We search for the pressure that brings the band gap of SiO2 (P6_222) to 5.538 eV, with a tolerance of 0.010 eV. Each run uses PBE in GPAW. Only the settings 0, 2, 4 and 6 GPa are available for runs.

We start at 0 GPa and obtain 5.464 eV. The first result, taken at an end of the range, was too low. This leaves only one direction open. Running with 2 GPa gives 5.541 eV.

The value is close enough to the target, so the search ends after two runs. Interpolated between the runs, 5.538 eV corresponds to about 1.92 GPa.